## Finding the shear strain between [0001] and [1-100] that gives SiC (P6_3mc) the band gap we want

Our goal here is a band gap of 2.101 eV for SiC (P6_3mc), within 0.010 eV. We vary the shear strain between [0001] and [1-100] and calculate each setting with WC in FLEUR. The structures we start from come out of an earlier relaxation with HSE06, not with the method used here. Here the calculations cover 0, +1.5, +3 and +4.5 % and no other settings.

At 0 %, our first calculation gives 2.153 eV. Starting at an end of the range, we get a value that is too high. That leaves one direction to search in. +1.5 % comes next and gives 2.098 eV. The run at +1.5 % gives 2.098 eV, and that meets the target. If we interpolate between the runs, we hit exactly 2.101 eV at about +1.42 %.